Target: surface energy of 0.738 J/m² (tolerance 0.100 J/m²). Candidates: 13 films with (11-20) faces. Method: PBEsol, GPAW, one candidate per run. Values of the mean nearest-neighbour distance, known from earlier calculations, are:

| candidate | crystal structure | film | mean nearest-neighbour distance (Å) |
|---|---|---|---|
| InSb2P3(11-20) | P-6m2 | 6.9 Å | 2.501 |
| Li2Si(11-20) | R-3m | 4.3 Å | 2.451 |
| NaCrSe2(11-20) | R-3m | 7.4 Å | 2.547 |
| BaGa4Sn(11-20) | P3m1 | 7.1 Å | 2.795 |
| GeSnPbC(11-20) | R3m | 4.1 Å | 2.252 |
| YAlO3(11-20) | R-3c | 7.9 Å | 1.933 |
| AlAuTe2(11-20) | R3m | 6.7 Å | 2.607 |
| HfTaSi2(11-20) | R-3m | 3.7 Å | 2.472 |
| HfWC(11-20) | P3m1 | 4.6 Å | 2.087 |
| V2C(11-20) | CdI2 type | 4.3 Å | 1.954 |
| GeSnTeSe(11-20) | R3m | 8.3 Å | 2.679 |
| SnPbTeSe(11-20) | R3m | 6.6 Å | 2.791 |
| CdHgS2(11-20) | P3m1 | 8.3 Å | 2.477 |

Trend used for selection, valid for films with (11-20) faces: a larger mean nearest-neighbour distance usually goes with a lower surface energy, according to earlier results.

First calculated: CdHgS2(11-20), with a surface energy of 0.300 J/m². Too low. Next candidate with a smaller mean nearest-neighbour distance: Li2Si(11-20) (2.451 Å), result 0.658 J/m². The result matches 0.738 J/m², so this crystal is the one sought. The search ends after two runs.